Aim: find the biaxial strain in the (001) plane at which VWMo2Te8 (Pm) has a strain normal to the plane of 0.403 %, within 0.080 %. Calculations with PBE+D3(BJ) in VASP. Available settings for the runs: -1, -0.5, +0.5 and +1 %. No other values can be run.

At +0.5 % the first run gives -0.371 %. So far the value is too low. The next run uses -1 %, chosen because a crystal that is stretched in a plane usually gets thinner across it. It gives 0.832 %.

A linear estimate gives about -0.47 %. Run at -0.5 %, nearest possible: 0.402 %. That meets the target 0.403 % within tolerance. Search stopped after three runs.